Choosing the pressure at which Li2NbAgO4 (P-6m2) attains a required density

At which pressure does the density of Li2NbAgO4 (P-6m2) reach 4.696 g/cm³, to within 0.030 g/cm³? Calculations with PET-MAD-S 1.6 in UPET are used to find out. Only the settings 0, 4, 8 and 12 GPa are available for calculation.

The first run, at 0 GPa, gives 4.447 g/cm³. So far the result is too low. Given that pressure raises the density, the setting on the side indicated is 8 GPa, and it yields 4.915 g/cm³.

From the last two runs, a linear estimate places the target near 4.3 GPa. The run at 4 GPa, the nearest available, yields 4.713 g/cm³. This is within the tolerance of the target, and the search is complete.